For MgZnO2 (Pmn2_1), the thickness of a film with (100) faces was sought at which the minimum direct gap equals 2.274 eV to within 0.006 eV, using Quantum ESPRESSO with PBEsol. No settings other than 4.9, 6.5, 8.2 and 9.8 Å are accessible in the calculations.

Starting at 8.2 Å gave 2.198 eV.

As the result lies below the target and the trend is not yet known, a second point was calculated at 6.5 Å, with the result 2.274 eV.

With this result inside the tolerance, the search was concluded after two runs.